**The density across crystals that contain nitrogen: a search for a set value**

The aim is to identify, among 13 crystals that contain nitrogen, a crystal whose density is 5.599 g/cm³ within 0.300 g/cm³. Candidates are calculated sequentially with PBE, using VASP. Known values of the mean atomic mass are available for all candidates and are given in the following table.

| candidate | structure | mean atomic mass (u) |
|---|---|---|
| Ca2Si3N3 | R32 | 25.8 |
| In3PN2 | P6/mmm | 67.2 |
| Mg2SiN2 | P4/mbm | 20.9 |
| Ge4N3 | I-4 | 47.5 |
| NbSiN3 | Cm | 32.6 |
| ZrAl3B3N | P-62m | 27.3 |
| SrHgN | Pmmm | 100.7 |
| AlGa5N6 | P3m1 | 38.3 |
| Hf3AlN4 | Pm-3m | 77.3 |
| Zr2BiN2 | P-6m2 | 83.9 |
| ZrWN2 | R-3m | 75.8 |
| YAl3N4 | Cmmm | 28.2 |
| ScAl3N4 | P3m1 | 22.7 |

Earlier results for crystals that contain nitrogen show that those with a higher mean atomic mass mostly have a higher density. This guides the choice of candidates.

The search begins with Mg2SiN2, which gives 3.383 g/cm³. This is below the target, so a crystal with a higher mean atomic mass is taken next: AlGa5N6, with a mean atomic mass of 38.3 u. It gives 5.496 g/cm³. With this result the target of 5.599 g/cm³ is met within the tolerance, and the search among the crystals ends here.